# A screen of crystals of three elements by band gap

Which of 12 crystals of three elements had a band gap of 1.8 eV, within 0.1 eV? The band gap was calculated for one candidate at a time with revPBE in ABINIT. Before these calculations, the crystal structures had been relaxed with r2SCAN. The known mean atomic mass of the candidates is shown in the following table.

| candidate | mean atomic mass (u) |
|---|---|
| ZrTa5C6 (P-3m1) | 89.00 |
| Si2GeO6 (C222) | 24.98 |
| CaZnO2 (R3m) | 34.36 |
| AgBiS2 (R-3m) | 95.24 |
| LiBiS2 (R-3m) | 70.01 |
| WSiC2 (P6_3mc) | 58.99 |
| TiTaMo4 (P2/m) | 102.10 |
| Si2GeC5 (Cm) | 23.61 |
| CsSnI3 (cubic perovskite) | 126.46 |
| CsSnBr3 (cubic perovskite) | 98.27 |
| HfTa5C6 (P-3m1) | 96.28 |
| CdGeAs2 (I-42d) | 83.72 |

Among crystals of three elements, a higher mean atomic mass had mostly gone together with a smaller band gap in earlier results. The search made use of this. The first candidate was Si2GeO6, with a band gap of 4.9 eV. That was too high, so the next candidate had a higher mean atomic mass: CsSnBr3, with 98.27 u. It gave 0.6 eV. Joining the last two results with a straight line suggested a mean atomic mass near 77.82 u. CdGeAs2, at 83.72 u, was the nearest remaining choice and gave 0.0 eV. With CdGeAs2, the result drifted away from the target, showing that the mean atomic mass was not the whole story. The search carried on. With the result too low, the next pick was CaZnO2, whose mean atomic mass was lower at 34.36 u. It gave 1.8 eV. That was close enough to 1.8 eV, so this crystal was the one the search had been looking for. It took four runs.